**Screening crystals of space group P6_3/mmc that contain gold for a target maximum zone-centre phonon frequency without LO shift**

The task is to find, among 12 crystals of space group P6_3/mmc that contain gold, a crystal whose maximum zone-centre phonon frequency without LO shift is 271.38 cm⁻¹ within 20.00 cm⁻¹. Each candidate is calculated in turn with MACE-MPA-0, using MACE 0.3.16.

For each candidate the volume per atom has been calculated before, and the values are listed in the table.

| candidate | volume per atom (Å³) |
|---|---|
| GaAuO2 | 12.641 |
| InAuO2 | 15.566 |
| NdAlAu | 22.749 |
| LiAuGe | 17.004 |
| MgAlAu2 | 18.237 |
| Li2AuP | 15.618 |
| CaAuAs | 22.721 |
| NaAuTe | 28.031 |
| CdAuSn | 22.541 |
| LuAuO2 | 15.774 |
| GaAu2 | 17.717 |
| InAu2 | 19.809 |

For crystals of space group P6_3/mmc that contain gold, earlier results indicate that the maximum zone-centre phonon frequency without LO shift is mostly lower where the volume per atom is larger. We let this steer the search.

We begin with NaAuTe, and its maximum zone-centre phonon frequency without LO shift is found to be 141.09 cm⁻¹. Since the value is too low, we choose NdAlAu, with a smaller volume per atom of 22.749 Å³, and obtain 256.49 cm⁻¹. NdAlAu meets the target with 256.49 cm⁻¹, after two runs.